**Which share of Cu replaced by Ag puts the volume per atom of Cu2O (Pn-3m) where we want it**

At what share of Cu replaced by Ag does Cu2O (Pn-3m) reach a volume per atom of 14.6 Å³, to within 0.3 Å³? Calculations with MACE-MPA-0 in MACE 0.3.16 can settle this. The choice is limited to 0, 25, 50, 75 and 100 %, so any answer has to be one of those.

At 50 % the result is 15.8 Å³.

Too high, but a single run doesn't show the trend. A second run at 25 % gives 14.5 Å³.

That is within the tolerance, so the search stops here.

Between the runs, 14.6 Å³ itself would be hit at around 26.9 %.